This search looked for a crystal among 14 crystals of space group Cm with a bulk modulus of 16.9 GPa, within 3.0 GPa. The bulk modulus was computed one candidate at a time, with PET-OMat-S+D3(BJ) in UPET. From earlier calculations, the mean nearest-neighbour distance of every candidate was already known. These values are listed below.

```
candidate        mean nearest-neighbour distance (Å)
Bi6Te4Se3S2                                     2.95
AlGa3Te2Se2                                     2.51
Zn4Be2Cd3Hg3S12                                 2.32
MgPbBr2Cl2                                      2.65
Ga3InS4                                         2.37
Al5Ga3Sb8                                       2.66
AlGa3In2N6                                      1.97
WMoO4                                           2.05
Al2AsP                                          2.38
Zn3HgSe4                                        2.48
Na4SeS5                                         2.46
AlGaInSe2S                                      2.43
AlInSbP                                         2.49
Sc2Bi2Te3S3                                     2.72
```

For crystals of space group Cm, earlier results had shown that a larger mean nearest-neighbour distance mostly went with a lower bulk modulus. The next candidate was chosen with this in mind.

The first candidate was WMoO4, with a calculated bulk modulus of 103.1 GPa.

Since the result was above the target, I moved to a larger mean nearest-neighbour distance and took MgPbBr2Cl2 (2.65 Å). This gave 18.4 GPa.

This crystal was therefore the one sought, found after two runs.